# Search over biaxial strain in the (0001) plane for a target volume per atom of TaNbC2 (P-6m2)

This search looked for the biaxial strain in the (0001) plane that brought the volume per atom of TaNbC2 (P-6m2) to 13.465 Å³, within 0.040 Å³, using PBE calculations in CP2K. Only -0.8, 0, +0.8 and +1.6 % were available as settings for the runs.

The starting point was +1.6 %, where the value came out as 13.566 Å³.

At this point the result was too high. It is known that stretching a crystal usually gives it more volume, so the search moved to +0.8 %. This gave 13.389 Å³. The search closed with no setting inside the tolerance. The results for +0.8 % and +1.6 %, two neighbouring settings, lay on either side of 13.465 Å³. Of these, +0.8 % was closer, giving 13.389 Å³. A linear estimate put the target at roughly +1.14 %.